Choice of biaxial strain in the (010) plane for a target mean nearest-neighbour distance in Sc2Ga3InN6 (Pm)

For Sc2Ga3InN6 (Pm), the mean nearest-neighbour distance is to be brought to 2.112 Å, within 0.002 Å, by choice of biaxial strain in the (010) plane. Each run is a calculation with PBEsol in VASP 6.6.1. Only the following settings are available for calculation: -1.5, -0.75, 0, +0.75 and +1.5 %.

At +1.5 %, the first run yields 2.154 Å. With the value too high, the next setting is chosen on the side indicated by physics: stretching a crystal usually moves its atoms apart. This gives 0 %, with the result 2.136 Å. A line through the last two points meets the target at about -2.00 %. The run at -1.5 %, the nearest setting, yields 2.113 Å. This meets the target 2.112 Å within the tolerance. The search ends, having taken three runs.